I am searching 11 crystals of space group Cm for a minimum direct gap of 1.1 eV, within 0.1 eV, calculating one candidate at a time with PBEsol in ABINIT. Listing the formation energy of each candidate, taken from calculations done before:

| candidate | formation energy (eV/atom) |
|---|---|
| Sc2GaInO6 | -2.6324 |
| AlGaInN3 | -0.6834 |
| Zn3Cd4Te6Se | -0.4036 |
| Y2VAlO7 | -3.1665 |
| ScAl3O6 | -2.9905 |
| GaAlN2 | -1.0667 |
| HfSiC2 | -0.0507 |
| Mg2ZnCdS4 | -1.0701 |
| AlBN2 | -1.1331 |
| BaSrTi2O6 | -3.2441 |
| Ga3InP4 | -0.3388 |

Earlier results for crystals of space group Cm show that those with a higher formation energy mostly have a smaller minimum direct gap. I use this to choose the next candidate. For Mg2ZnCdS4, the first candidate, the result is 2.1 eV. The result is above the target, so I picked HfSiC2, with a higher formation energy of -0.0507 eV/atom. Result: 0.9 eV. The linear estimate from the last two results is a formation energy of about -0.2206 eV/atom. The closest remaining candidate is Ga3InP4, at -0.3388 eV/atom, which gives 1.1 eV. This is within tolerance, so the search ends here after three runs.